Which of 10 crystals with the antifluorite structure has a density of 7.5 g/cm³, within 0.2 g/cm³? To find out, we calculate the density for one candidate after another with r2SCAN in GPAW. The following table lists the mean atomic mass of all candidates, which is already available.

```
candidate,mean atomic mass (u)
Al2Au,83.6
Cu2Se,68.7
Mg2Si,25.6
Be2Ge,30.2
Ag2Se,98.2
Na2S,26.0
Mg2Sb,56.8
Li2Sn,44.2
In2Bi,146.2
Al2Ru,51.7
```

Earlier results for crystals with the antifluorite structure show that those with a higher mean atomic mass mostly have a higher density, and this guides which candidate to try next. Starting with Mg2Sb, the density is 3.5 g/cm³. Below target. The next choice is Ag2Se, with a higher mean atomic mass of 98.2 u. Its result is 7.5 g/cm³. This is the crystal we were looking for, so the search ends here, after two runs.